Which of the crystals of three elements meets a target mean nearest-neighbour distance

This search looks for a mean nearest-neighbour distance of 2.580 Å, within 0.030 Å, among 13 crystals of three elements, calculating one candidate at a time with MACE-MPA-0 in MACE 0.3.16. The mean atomic mass is already known for every candidate:

| candidate | structure | mean atomic mass (u) |
|---|---|---|
| ZrHf3Si4 | Pc | 92 |
| CaTi4S8 | R-3m | 38 |
| Sn2As2O7 | P2_1/c | 45 |
| CaPd4O8 | R-3m | 46 |
| MoTe3O12 | P4/m | 42 |
| CrCu2O4 | Imma | 35 |
| GdLuIn2 | Heusler | 140 |
| YAl3Ru2 | P6/mmm | 62 |
| GeSn3O8 | C2/m | 46 |
| CrAlF5 | Immm | 25 |
| TiSiO4 | P6_3mc | 23 |
| Sc3AlO | Pm-3m | 36 |
| AlIn3As4 | R3m | 84 |

For crystals of three elements, earlier results show mean atomic mass and mean nearest-neighbour distance mostly rising together. A higher mean atomic mass therefore points to a larger mean nearest-neighbour distance.

The first run, on TiSiO4, yields 1.658 Å.

This is too low, so the next candidate has a higher mean atomic mass: ZrHf3Si4, at 92 u. It gives 2.566 Å.

The search ends here. This crystal meets the target of 2.580 Å.